Screening of crystals that contain zirconium for a chosen formation energy

Which of 10 crystals that contain zirconium has a formation energy of -3.413 eV/atom, within 0.100 eV/atom? To answer this, the formation energy was calculated for one candidate at a time with SevenNet-0 in SevenNet 0.13.0. Each candidate's mean nearest-neighbour distance has been obtained in earlier calculations. The values are summarised in the following table.

| candidate | structure | mean nearest-neighbour distance (Å) |
|---|---|---|
| BaSr2Zr3O9 | P4/mmm | 2.275 |
| ZrO2 | Pca2_1 | 2.110 |
| Zr4Hf2C3N3 | C2/m | 2.301 |
| Zr3WSi2Ge2 | Pm | 2.616 |
| Zr2TiO6 | Immm | 2.140 |
| ScZrCo4 | F-43m | 2.567 |
| ZrHfTiN3 | Imm2 | 2.214 |
| Sr3ZrOsO7 | I4mm | 2.173 |
| Zr2V2WMo | C2/m | 2.792 |
| ZrVCoSi2 | I-4m2 | 2.464 |

In earlier results for crystals that contain zirconium, a larger mean nearest-neighbour distance usually came with a higher formation energy. Candidates were selected with this in mind.

1. To begin, ZrHfTiN3 is taken, giving a formation energy of -1.756 eV/atom.
2. The value lies above the target. The search therefore moves to ZrO2, whose mean nearest-neighbour distance of 2.110 Å is smaller, and obtains -3.353 eV/atom.

Because this result lies within the tolerance, this crystal is the one sought, identified after two runs.